To find out at which pressure the volume per atom of Hf2TiVO8 (Pmm2) equals 12.10 Å³ within 0.02 Å³, a series of PBEsol runs was made in SIESTA. The available runs cover 0, 1.5, 3 and 4.5 GPa, and nothing in between or beyond.

At 0 GPa, the first result is 12.39 Å³.

So far the result is too high. We know that pressure lowers the volume per atom, so the search moves to 3 GPa. That run gives 12.18 Å³.

Going by a straight line through the last two runs, the target should be at about 4.1 GPa. Running at the nearest setting, 4.5 GPa, gives 12.09 Å³.

This is close enough to the target of 12.10 Å³, and the search ends after three runs.

Below is every run from this entry, sorted by when it was made.

```
pressure (GPa)  volume per atom (Å³)
0                              12.39
3                              12.18
4.5                            12.09
```